## Searching crystals that contain oxygen for a wanted maximum zone-centre phonon frequency without LO shift

The target was a maximum zone-centre phonon frequency without LO shift of 1024.40 cm⁻¹, within 20.00 cm⁻¹. The candidates were 9 crystals that contain oxygen. I calculated one at a time, with optB88-vdW in CP2K. From earlier calculations, the candidates have the following mean nearest-neighbour distances.

```
candidate,structure,mean nearest-neighbour distance (Å)
MoO3,P2_1/m,1.781
LiCoO2,R-3m,1.976
SnO2,rutile,2.091
Sr2TiO4,I4/mmm,2.124
GeSnO2,P4mm,2.170
KNbO3,Amm2,2.087
SiGeO4,Cmmm,1.824
WO3,P4/nmm,1.829
Sr2ZrO4,I4/mmm,2.184
```

For crystals that contain oxygen, earlier results show a clear trend. A larger mean nearest-neighbour distance usually means a lower maximum zone-centre phonon frequency without LO shift. So I picked candidates with that in mind.

The first run was for KNbO3. It gave a maximum zone-centre phonon frequency without LO shift of 575.40 cm⁻¹. Too low. Next was MoO3, with a smaller mean nearest-neighbour distance of 1.781 Å. The result was 1011.66 cm⁻¹. That matches 1024.40 cm⁻¹ within the tolerance. This is the one. It took two runs.